Screening crystals of space group P-4m2 by volume per atom

Target: a volume per atom of 12.007 Å³, within 0.800 Å³. Candidates: 11 crystals of space group P-4m2. Method: SevenNet-l3i5 in SevenNet, one calculation per candidate.

For every candidate, the mean atomic mass is known in advance, as the table shows.

```
candidate	mean atomic mass (u)
ZrSnSe4	87.64
Ba3Sr3GaBiO2	98.56
Ga2O3	37.49
FeCo3Pt3Mo	114.23
ZrSnS4	56.36
InAlSb2	96.33
Al2SbP	51.67
ZrSnTe4	120.06
ZrSnO4	45.66
Ge3Pb	106.27
In4Sb3N	104.82
```

In earlier results for crystals of space group P-4m2, a larger volume per atom mostly came with a higher mean atomic mass, so the mean atomic mass serves as a guide.

First up is FeCo3Pt3Mo, which gives 13.188 Å³.

Too high, so the next pick has a lower mean atomic mass. That is Ge3Pb, at 106.27 u, and it comes out at 28.328 Å³.

Contrary to the rule of thumb, Ge3Pb moved the result away from the target. Other factors besides mean atomic mass are at work, so the search continues. To bring the result down, we take a crystal with a lower mean atomic mass, namely ZrSnO4 at 45.66 u. Its result is 11.927 Å³.

That matches 12.007 Å³ closely enough, so this crystal is the one.